We asked at which strain along [010] under uniaxial stress the mean nearest-neighbour distance of TiTa2VC4 (C2/m) reaches 2.1566 Å, to within 0.0005 Å, and answered this with PET-MAD-S 1.6 calculations in UPET 0.3.1. The setting can take only the values -2, -1, 0, +1 and +2 %, and no other values were available for the calculations.

At +2 %, the first calculation yields 2.1589 Å.

Our value is too high. We know that stretching a crystal usually moves its atoms apart, so the next setting to try is 0 %, and it yields 2.1567 Å.

With this, the target of 2.1566 Å is met within the tolerance, and the search is finished after two runs.